At which share of Si replaced by Sb does the lattice parameter c of Ti2WMoSi4 (Pmm2) reach 5.054 Å, within 0.020 Å? This is answered here by calculations with PBE in VASP. The runs were limited to 0, 6.25, 12.5 and 25 %, and any answer has to be chosen from among these settings.

A first calculation at 0 % yields 4.819 Å. Run one used an extreme setting and fell short of the target. With only one direction left to try, 6.25 % came next and gave 4.912 Å. A linear estimate from the last two results puts the target near 15.8 %. We run the closest available setting, 12.5 %, and obtain 5.056 Å. This is close enough to 5.054 Å to stop, after three runs in total.

Each run mentioned above appears in the table below, listed in the order of execution.

| share replaced (%) | c (Å) |
|---|---|
| 0 | 4.819 |
| 6.25 | 4.912 |
| 12.5 | 5.056 |